We want the share of Se replaced by S at which ZnCd3Se4 (Pmm2) has a lattice parameter b of 8.5059 Å, with a tolerance of 0.0200 Å. Each run is a PBE calculation in the unnamed plane-wave code. The available settings are 0, 25, 50, 75 and 100 %. Values between them cannot be run.

At 0 %, the first run gives 8.6043 Å. The result of the first run, made at the edge of the range of settings, was above the target. This leaves settings on one side only. Of these, 50 % is run next, with the result 8.4361 Å. A linear estimate from the last two runs puts the target near 29 %. We use the closest available setting, 25 %. It gives 8.4975 Å. This result is within the tolerance, and the search ends after three runs.